### Finding the pressure that gives ReSnS4 (P2/m) a chosen mean nearest-neighbour distance

The aim is to find the pressure at which ReSnS4 (P2/m) has a mean nearest-neighbour distance of 2.4183 Å, within 0.0010 Å. The runs were made with rev-vdW-DF2 in VASP. Calculations can be run only at the settings 0, 2, 4 and 6 GPa, so the answer has to be taken from among these values.

At 0 GPa, the first run yields 2.4259 Å.

It is known that pressure usually brings the atoms closer together. As the value obtained so far is too high, the search moves to 4 GPa, and the result there is 2.4103 Å.

The last two results, joined by a straight line, reach the target at about 1.9 GPa. A run at 2 GPa, the nearest setting, gives 2.4179 Å.

This is within the tolerance of the target, so the search ends after three runs.

Below, the same runs are summarized in a single table, ordered as they were carried out.

| pressure (GPa) | mean nearest-neighbour distance (Å) |
|---|---|
| 0 | 2.4259 |
| 4 | 2.4103 |
| 2 | 2.4179 |